The search covers 8 crystals that contain zirconium and looks for a formation energy of -1.6330 eV/atom within 0.0400 eV/atom. Each candidate is calculated in turn with PBE+D3(BJ) in GPAW 26.7.0. From earlier calculations, the candidates have the following values of mean nearest-neighbour distance:

| candidate | structure | mean nearest-neighbour distance (Å) |
|---|---|---|
| ZrV2Se5S | P3m1 | 2.525 |
| Zr3TaSe8 | P2/m | 2.641 |
| ZrSeS | R3m | 2.610 |
| ZrHf2TiS8 | P2/m | 2.498 |
| ZrCl4 | P2/c | 2.392 |
| ZrWTeS3 | P3m1 | 2.543 |
| ZrHfSe2S2 | Cm | 2.584 |
| CaZrI2O2 | P4mm | 2.518 |

In earlier results on crystals that contain zirconium, mean nearest-neighbour distances and formation energies mostly rise together, a larger mean nearest-neighbour distance going with a higher formation energy. The search relies on this.

Starting with Zr3TaSe8, the result is -1.2005 eV/atom. Too high. A candidate with a smaller mean nearest-neighbour distance is next, ZrHfSe2S2 (2.584 Å), which gives -1.5200 eV/atom. Linear estimate: mean nearest-neighbour distance of about 2.564 Å. Nearest remaining candidate: ZrWTeS3 (2.543 Å), giving -0.9315 eV/atom. ZrWTeS3 runs against the heuristic: its result lies further from the target. Other factors than mean nearest-neighbour distance matter, so the search continues. Since the value is too high, the next candidate is ZrHf2TiS8, whose mean nearest-neighbour distance is smaller (2.498 Å). Result: -1.6138 eV/atom. This crystal is the match, found after four runs.